Here the question is which of 14 crystals that contain indium reaches an effective electron mass of 0.49 mₑ, give or take 0.02 mₑ. The effective electron mass is computed for one candidate at a time, with PBE+D3(BJ) in SIESTA 5.4.2. The crystal structures used here had been relaxed beforehand with PBEsol.

From earlier calculations we already know the band gap of every candidate, as the following table shows.

| candidate | band gap (eV) |
|---|---|
| GaIn4AsP4 (Cm) | 0.633 |
| Cs2RbInF6 (Fm-3m) | 5.619 |
| In2AsP (I-42d) | 0.318 |
| AlGaInAs3 (P1) | 0.725 |
| AlInCu2O4 (P-3m1) | 0.750 |
| Al2GaInS6 (Pm) | 1.483 |
| AlIn2AsP2 (I-4m2) | 1.062 |
| Al3InO6 (R3) | 3.727 |
| Al4GaInN6 (Cm) | 2.264 |
| Al2GaInSe6 (Pm) | 0.888 |
| AlGaInAs3 (Fdd2) | 0.705 |
| AlGaIn2S6 (Cm) | 1.065 |
| In2O3 (C2/m) | 0.839 |
| Al2GaIn2P5 (Cm) | 1.232 |

For crystals that contain indium, earlier results suggest that the effective electron mass is mostly larger where the band gap is larger. We use this as a guide.

We start with Al2GaIn2P5, which gives 0.15 mₑ.

The value is too low. Al3InO6, whose band gap is larger at 3.727 eV, comes next and gives 0.36 mₑ.

We next take Cs2RbInF6, whose band gap of 5.619 eV is closest to the linear estimate of 5.272 eV from the last two results. It gives 0.51 mₑ.

That is within the tolerance, so the search ends with this crystal.